Screening crystals of space group P2/m for a specified density

Which of 17 crystals of space group P2/m has a density of 3.6 g/cm³, within 0.1 g/cm³? We calculate the density with rev-vdW-DF2 in VASP, one candidate at a time. Before any calculation, we have the mean atomic mass of every candidate, as follows.

```
candidate   mean atomic mass (u)
TaPtSe4                      115
MnTeS                         72
TaPtTe4                      148
ZrPtS4                        69
WGeSe4                        95
TaPt2SnTe8                   143
VCrTe4                       102
VPtTe2S2                      94
HfTaTe4                      145
PdSnSe4                       90
MgCdSn2Se4                    86
HfPtS4                        84
TiCrS4                        38
HfNbTe4                      130
ZrPtSe4                      100
Ti2TaReS8                     60
ZrWSe4                        98
```

The choice of candidates draws on earlier results for crystals of space group P2/m: within this group, a higher density mostly accompanies a higher mean atomic mass.

1. We begin with HfNbTe4, which gives 7.8 g/cm³.
2. This result is too high, so we turn to a crystal with a lower mean atomic mass: TiCrS4, whose mean atomic mass is 38 u. It gives 3.6 g/cm³.

The result meets the target of 3.6 g/cm³, so this crystal is the one sought.